## Finding the strain along [1-100] under uniaxial stress at which InAgO2 (R-3m) has the volume per atom we want

Which strain along [1-100] under uniaxial stress brings the volume per atom of InAgO2 (R-3m) to 15.21 Å³? We accept anything within 0.02 Å³. To find out, we run rMS-RPBEl in VASP 6.6.1. The catch is that runs exist for -2.4, -1.2, 0, +1.2 and +2.4 % and for nothing in between.

The search begins at 0 %, which gives 15.24 Å³. The value came out too high. What we know is that stretching a crystal usually gives it more volume. So −2.4 % is the sensible next step. It gives 15.08 Å³. Between −2.4 % and 0 % the value crosses the target. We try −1.2 % in that range and get 15.16 Å³. The target 15.21 Å³ lies between the results for −1.2 % and 0 %. These two are neighbours among the settings. Neither result is within the tolerance. The closest is 0 %, with 15.24 Å³. A straight line between the two results reaches the target at about −0.4 %.

The table below lists every run described so far. They appear in the order in which they were done.

```
strain (%)  volume per atom (Å³)
0                          15.24
−2.4                       15.08
−1.2                       15.16
```